### Determination of the thickness of a film with (110) faces that sets the mean nearest-neighbour distance of GaSb (zinc blende)

This section determines the thickness of a film with (110) faces for which GaSb (zinc blende) has a mean nearest-neighbour distance of 2.6467 Å, with a tolerance of 0.0020 Å. The calculations were done with VASP 6.6.1 at the PBE level. Only the settings 4.4, 8.8, 13.2 and 17.6 Å can be run.

Run 1 at 17.6 Å gives 2.6822 Å.

Run 1 was made at an extreme setting. Its result exceeds the target, which leaves the settings on one side as the only candidates. 13.2 Å follows and yields 2.6809 Å.

The change was in the right direction but too small. A run further on, at 8.8 Å, yields 2.6797 Å.

The target has not yet been reached in this direction, and 4.4 Å is tried next. The result is 2.6466 Å.

The result is within the tolerance, so no further runs are needed. Total: four runs.